The question was at which biaxial strain in its plane the mean nearest-neighbour distance of ZrTe2 (single layer) reaches 2.8858 Å, to within 0.0007 Å. I've tried to answer it with PET-OMAD-S calculations in UPET 0.3.1. The set-up only allows runs at -1.5, -0.75, 0, +0.75 and +1.5 %, so I can't check any intermediate values.

The first run, at 0 %, gave 2.8820 Å. So far the value had come out too low. As stretching a crystal usually moves its atoms apart, the sensible next step was +1.5 %, and that run gave 2.8891 Å. Going by a straight line through the two most recent runs, the target should lie near +0.80 %. I used the nearest available setting, +0.75 %, which gave 2.8855 Å. That falls within the tolerance, so no further runs were needed.

All the runs are set out below in chronological order.

```
strain (%),mean nearest-neighbour distance (Å)
0,2.8820
1.5,2.8891
0.75,2.8855
```